Calculations with PBEsol in VASP were run to find the biaxial strain in the (001) plane that brings the density of Sr2RuSnO6 (I4/m) to 6.433 g/cm³, within 0.010 g/cm³. For this search, the permitted settings are -1.6, -0.8, 0, +0.8 and +1.6 % and no others.

Starting at -0.8 %, the calculation yields 6.501 g/cm³. It is known that stretching a crystal usually lowers its density. As the current value is too high, the next setting is 0 %, and it gives 6.436 g/cm³. With this, the search is complete after two runs.